Which of 10 crystals of three elements has an electronic permittivity of 4.8, within 0.2? The electronic permittivity is calculated for one candidate at a time with PBEsol in VASP. Earlier calculations provide the minimum direct gap for every candidate, as shown below.

```
candidate	structure	minimum direct gap (eV)
LaIO	P4/nmm	3.22
HfGeO4	P2/c	3.63
Ca2ZrO4	I4/mmm	3.33
Hg2IBr	I4mm	2.14
Na2WO4	spinel	4.94
ZrPb2O4	I4/mmm	1.85
Na2BrCl	P4/mmm	4.47
YGaO3	P3m1	1.39
TiGeO4	F-43m	4.45
K2CaF4	I4/mmm	5.98
```

In earlier results for crystals of three elements, those with a larger minimum direct gap mostly showed a lower electronic permittivity. Candidates are chosen with this in mind.

Starting with ZrPb2O4, the result is 7.4.

The value is too high. HfGeO4 is calculated next, because its minimum direct gap of 3.63 eV is larger. The result is 4.2.

From the last two results, a linear estimate gives a minimum direct gap of about 3.30 eV. The closest candidate left is Ca2ZrO4 (3.33 eV), which gives 4.3.

A straight line through the last two results puts the target at a minimum direct gap of about 1.83 eV. Of those left, Hg2IBr comes nearest (2.14 eV) and gives 7.9.

The last two results, joined by a straight line, point to a minimum direct gap near 3.16 eV. Among those left, LaIO at 3.22 eV is closest, and it gives 4.9.

This crystal meets the criterion, and the search concludes after five runs.